Aim: among 15 crystals of space group R3m, find one with a minimum direct gap of 2.30 eV, within 0.10 eV. Candidates are calculated one by one with HSE06@PBE in GPAW. Geometries come from an earlier relaxation with LDA. Each candidate's mean atomic mass is known beforehand. The values are as follows.

| candidate | mean atomic mass (u) |
|---|---|
| Al2SbAs | 62.66 |
| HgPbS2 | 117.98 |
| K2TaNbO6 | 44.80 |
| CdPbSe2 | 119.39 |
| InAlSb2 | 96.33 |
| MgZnSe2 | 61.91 |
| MgPbS2 | 73.91 |
| Sn4SeS7 | 64.85 |
| Al2AsP | 39.96 |
| Ge2SeS | 64.07 |
| Pb2SeS | 131.36 |
| Mg2SeS | 39.91 |
| CdPbS2 | 95.93 |
| MgHgSe2 | 95.71 |
| ZnPbS2 | 84.17 |

In earlier results for crystals of space group R3m, the minimum direct gap was mostly smaller where the mean atomic mass was higher. This rule, limited to crystals of space group R3m, informs the selection.

First candidate: Al2AsP. It gives 2.99 eV. Since the value is too high, MgZnSe2 is chosen for its higher mean atomic mass of 61.91 u. Its result is 2.77 eV. Linear estimate from the last two results: a mean atomic mass of about 108.80 u. The closest remaining candidate is HgPbS2, at 117.98 u. It gives 1.79 eV. A straight line through the two latest results meets the target at a mean atomic mass of about 88.80 u. ZnPbS2 (84.17 u) is the nearest still untried, and it gives 2.24 eV. This is the crystal in question, and the search ends.